The question for H9C14NO (P2_1/c) is this: at which pressure does its band gap come to 0.171 eV, within 0.020 eV? Calculations with r2SCAN+D3(BJ) in the unnamed plane-wave code will tell us. The calculations, however, can be carried out only at 0, 1.5, 3 and 4.5 GPa, so any answer has to come from among these settings.

Our first run is made at 1.5 GPa and returns 0.405 eV. That lies above the target. With only one run we do not yet know which way to move, so we add a run at 3 GPa, which yields 0.263 eV. If we draw a straight line through the last two results, it meets the target at roughly 4.0 GPa. We therefore run at 4.5 GPa, the closest setting available, and obtain 0.157 eV. Since this is within the tolerance of the target, the search ends at this point.